### Search for the share of F replaced by H that sets the lattice parameter a of MgF2 (rutile)

For MgF2 (rutile), the share of F replaced by H is sought at which the lattice parameter a equals 4.632 Å to within 0.008 Å. Each run uses PBE in GPAW. The available settings are limited to 0, 37.5, 62.5, 75 and 100 %.

We start at 75 %, which gives 4.565 Å. This falls short of the target. A second run at 100 % is needed to find the direction, and it gives 4.514 Å.

From a linear estimate through the last two points, the target lies at about 42 %. The run at the nearest available setting, 37.5 %, gives 4.635 Å. The target value 4.632 Å is reached within the tolerance, which ends the search.